# The Young's modulus of crystals that contain antimony and a search for a target value

We have 11 crystals that contain antimony to choose from. We want one with a Young's modulus of 22 GPa, give or take 3 GPa. Each candidate is calculated in turn with MACE-MPA-0 in MACE. We already know the mean nearest-neighbour distance of each candidate from earlier calculations:

| candidate | structure | mean nearest-neighbour distance (Å) |
|---|---|---|
| GeBiSbTe4 | R3m | 3.0071 |
| Al2SbAs | R3m | 2.5261 |
| Al2Ga4SbP5 | Cm | 2.3973 |
| Al4Sb2AsP | Ama2 | 2.4628 |
| Al5Sb4As | I-4 | 2.5880 |
| Al8SbAs4PN2 | Fmm2 | 2.2834 |
| Ru3Sb | Pmmn | 2.7350 |
| Al5Sb2P3 | R3m | 2.4546 |
| Ga2InSb3 | R3 | 2.7101 |
| AlGa3Sb2As2 | R3m | 2.5518 |
| Mn3Co3SbAsP | P-6 | 2.3433 |

Earlier results for crystals that contain antimony link the two properties the opposite way: a larger mean nearest-neighbour distance mostly comes with a lower Young's modulus. This holds for crystals that contain antimony, and we use it to guide the choice.

1. The first candidate is Al8SbAs4PN2. Its Young's modulus comes out as 82 GPa.
2. That is too high. So next we pick a crystal with a larger mean nearest-neighbour distance: AlGa3Sb2As2, at 2.5518 Å. It gives 67 GPa.
3. Too high. The next candidate should have a larger mean nearest-neighbour distance. We choose Ga2InSb3, whose mean nearest-neighbour distance is 2.7101 Å, and get 60 GPa.
4. We are above the target. So we look for a larger mean nearest-neighbour distance. GeBiSbTe4, at 3.0071 Å, gives 24 GPa.

That is close enough to 22 GPa. This crystal is the one we wanted.